Here we search for the strain along [001] under uniaxial stress that gives AlAgSe2 (I-42d) a volume per atom of 24.111 Å³, with a tolerance of 0.005 Å³, by running WC calculations in GPAW. Runs are available at -1, -0.5, 0, +0.5 and +1 % and at no other settings.

A first calculation at +0.5 % yields 24.162 Å³.
Our current value is too high. Because stretching a crystal usually gives it more volume, the next run uses -0.5 %, and the result is 24.113 Å³.
We are now close enough to the target of 24.111 Å³, and the search is complete after two runs.